## On the biaxial strain in the (001) plane required for a chosen minimum direct gap in Ga2O3 (C2/m)

This search looks for the biaxial strain in the (001) plane at which the minimum direct gap of Ga2O3 (C2/m) equals 2.481 eV, with a tolerance of 0.020 eV. The calculations are done with optB88-vdW in SIESTA. The crystal structures were relaxed beforehand with PBEsol. Runs can be performed at -3, -2, -1 and 0 % and at no other settings.

A first calculation at -3 % yields 2.550 eV. A value too high at the extreme setting leaves settings on one side only. Of these, -1 % comes next. Its result is 2.371 eV. The last two runs, joined by a straight line, meet the target near -2.2 %. Of the available settings, -2 % is closest. It gives 2.477 eV. With the target at 2.481 eV, the result falls within the tolerance. The search therefore stops.